Screening crystals that contain aluminium by effective electron mass

Among 12 crystals that contain aluminium, one with an effective electron mass of 1.29 mₑ is sought, within 0.02 mₑ. The candidates are calculated one by one with WC in FLEUR MaX-R8.1. The input structures had been relaxed with PBEsol.

Each candidate has a known band gap from previous calculations. The table shows these values.

| candidate | band gap (eV) |
|---|---|
| ZnAl2SnN4 (Pm) | 0.8 |
| LaYAl2O6 (R32) | 4.5 |
| YAl2InN4 (R3m) | 1.2 |
| Al3As2P (P3m1) | 1.2 |
| AlInO3 (C2/m) | 2.5 |
| SrZrAl2O6 (P4/mmm) | 1.7 |
| ScAlN2 (P4/mmm) | 0.6 |
| Al3Sb2As (P3m1) | 0.4 |
| YAl2InN4 (C2/m) | 1.9 |
| YAlN2 (P3m1) | 1.8 |
| Al2InP3 (P3m1) | 1.2 |
| InAlN2 (R3m) | 0.8 |

Among crystals that contain aluminium, a larger band gap usually goes with a larger effective electron mass. The search uses this to pick the next candidate.

The first candidate is Al3As2P. Its effective electron mass comes out as 0.31 mₑ. This lies below the target. Next is LaYAl2O6, whose band gap is larger, at 4.5 eV. Its result is 1.30 mₑ. This crystal reaches 1.29 mₑ within the tolerance. The search stops here.